Matching a required mean nearest-neighbour distance within crystals that contain tin

A mean nearest-neighbour distance of 2.14 Å, to within 0.03 Å, is sought among 11 crystals that contain tin. One candidate at a time is calculated with vdW-DF-C09 in SIESTA. Known values of the mean atomic mass are given for all candidates in the following table.

```
candidate   structure  mean atomic mass (u)
LaAuSn         P6_3mc                   152
Mg4SnTeSe4        R3m                    66
Cd3Sn5O8         Fmm2                    66
CaTiSnPbO6      F-43m                    51
SnCl3           P-31m                    56
CuSn5O6          P4mm                    63
SiGe4SnN8         R3m                    39
SnTeSe         P6_3mc                   108
ZrSnPb2O6        P4mm                    72
AgSn        CsCl type                   113
SnS         rock salt                    75
```

Among crystals that contain tin, those with a higher mean atomic mass have mostly been found to have a larger mean nearest-neighbour distance as well. The choice is guided accordingly. A first calculation is made for Cd3Sn5O8, giving 2.21 Å. The value exceeds the target. Next, CuSn5O6 is chosen for its lower mean atomic mass (63 u), and 2.18 Å is obtained. As the value lies above the target, SnCl3 is selected, having a lower mean atomic mass of 56 u. It gives 2.66 Å. With SnCl3, the distance to the target increases, so the mean atomic mass cannot be the only relevant quantity. The search is carried on. Since the result is too high, a lower mean atomic mass is required. The candidate SiGe4SnN8 (39 u) gives 1.92 Å. A straight line through the last two results puts the target at a mean atomic mass of about 44 u. Of the remaining candidates, CaTiSnPbO6 comes nearest (51 u) and gives 2.13 Å. The target, 2.14 Å, is met by this crystal, which is therefore the one sought.